The aim was to find the share of S replaced by Te for which the lattice parameter c of Zn3Hg2Se2S3 (R3m) equals 18.1692 Å within 0.0600 Å. All runs used PET-OMat-S in UPET. Calculations are available only at the following settings: 0, 33.3, 66.7, 83.3 and 100 %.

We began at 66.7 %, which yields 17.8727 Å.
The value falls short of the target. To establish the direction of change, a second calculation was performed at 33.3 %, yielding 17.4562 Å.
A linear estimate from the last two results places the target near 90 %. At the closest available setting, 83.3 %, we obtain 18.0087 Å.
The straight line through the last two points meets the target at roughly 98 %. We therefore ran 100 %, the nearest available setting, and obtained 18.1731 Å.
The tolerance is thus satisfied, and the search terminates after four runs.